Target: an elastic constant C44 of 23.24 GPa (within 0.40 GPa) for CdF2 (fluorite). The pressure is varied and each setting is calculated with PET-OMAD-S in UPET 0.3.1. The entries for this crystal cover 0, 2.5, 5 and 10 GPa and no other settings.

A first calculation at 0 GPa yields 18.52 GPa. A value below the target at the end of the range leaves only one direction open. The run with 5 GPa comes next and gives 23.07 GPa. This is within the tolerance of the target, and the search ends after two runs.